The target is a volume per atom of 15.078 Å³ for BaZrO3 (cubic perovskite), with an accepted deviation of 0.020 Å³. The required strain along [001] under uniaxial stress is found from a series of optB88-vdW calculations in CP2K. Calculations can be performed only at -2, -1, 0, +1 and +2 %.

The search is started at +1 %, where 15.243 Å³ is found.

Because stretching a crystal usually gives it more volume and the current value is too high, 0 % is chosen for the next run. It yields 15.155 Å³.

From a linear estimate based on the last two results, the target is expected near −0.9 %. The closest setting that can be used is −1 %, where 15.068 Å³ is obtained.

The search therefore ends, the target of 15.078 Å³ having been reached within the tolerance after three runs.